The effective hole mass should be 0.65 mₑ, within 0.07 mₑ. Candidates: 12 crystals that contain barium, calculated in turn with PBEsol in GPAW 26.7.0. The table lists the band gap of each candidate, taken from earlier calculations.

```
candidate	band gap (eV)
Ba3SeO2 (P-3m1)	1.31
BaSrZrHfO6 (F-43m)	3.38
BaBrF (P4/nmm)	4.69
BaSrTe4O12 (Amm2)	1.95
Ba3SrSn4O8 (P1)	1.46
Ba8ZrHfO12 (R-3)	3.09
BaHfS3 (P4mm)	0.53
Ba4As2O (I4/mmm)	0.56
BaZrAl2O6 (P4/mmm)	1.68
BaLi2Se2 (I4/mmm)	1.52
BaCdAsF (P4/nmm)	0.91
BaCa2P2 (Cmc2_1)	0.73
```

The choice of candidates follows a trend seen earlier for crystals that contain barium. Those with a larger band gap mostly have a larger effective hole mass. Starting with Ba3SrSn4O8: 0.84 mₑ. To bring the value down, BaCdAsF is chosen for its smaller band gap (0.91 eV). Result: 0.35 mₑ. Linear estimate: target near band gap 1.25 eV. Ba3SeO2, at 1.31 eV, is closest among those left and gives 0.69 mₑ. The result is close enough to 0.65 mₑ, and the search ends with this crystal.